### Finding the biaxial strain in the (001) plane that gives Te11Se (C2) a chosen in-plane stress

At which biaxial strain in the (001) plane does the in-plane stress of Te11Se (C2) reach 1.249 GPa, within 0.100 GPa? Calculations with PBEsol in the unnamed code answer this. Runs can be made at -2, -1, +1 and +2 % only.

The first run is made at −1 %. The result is −0.554 GPa.

So far the value was too low. The search moved to +2 % because more stretching needs more tensile stress. This run gave 1.248 GPa. The value is within the tolerance of the target, so the search stopped.